The question is at which strain along [110] under uniaxial stress the transverse strain of AlSb (zinc blende) reaches -0.443 %, within 0.050 %. Calculations with PBE in Quantum ESPRESSO answer it. Runs are possible only at the following settings: -1.5, -0.75, +0.75 and +1.5 %.

A first run at -0.75 % gives 0.239 %. Status: the value is too high. Known relation: a crystal that is stretched in one direction usually shrinks across it. Next setting: +1.5 %. Result: -0.464 %. This value is within the tolerance around the target of -0.443 %. The search is complete after two runs.